Calculations with PET-MAD-S 1.6 in UPET 0.3.1 were used to establish at which biaxial strain in the (010) plane the density of MgZn3O4 (Amm2) comes to 4.91 g/cm³, with a tolerance of 0.01 g/cm³. Runs can be carried out at -3.6, -2.4, -1.2 and 0 % and at no other settings.

An initial calculation at 0 % resulted in 4.79 g/cm³. Because stretching a crystal usually lowers its density, a result that is too low indicates on which side the next setting lies. -2.4 % was therefore run, giving 4.90 g/cm³. This lies within the tolerance, and the search was completed.